The goal is the biaxial strain in the (0001) plane at which Hf7CN6 (R-3m) has an in-plane stress of 9.53 GPa, to within 1.00 GPa. Runs use PBEsol in VASP 6.6.1. Settings available for runs: -2, -1, +1 and +2 %. Intermediate values are not covered.

At -2 %, the calculation gives -10.57 GPa. More stretching needs more tensile stress. With the value so far too low, the search continues at +1 %, which yields 4.84 GPa.

A straight line through the last two runs reaches the target at about +1.9 %. The nearest available setting is +2 %, which gives 9.58 GPa. That is close enough to the target of 9.53 GPa, and no further runs are needed.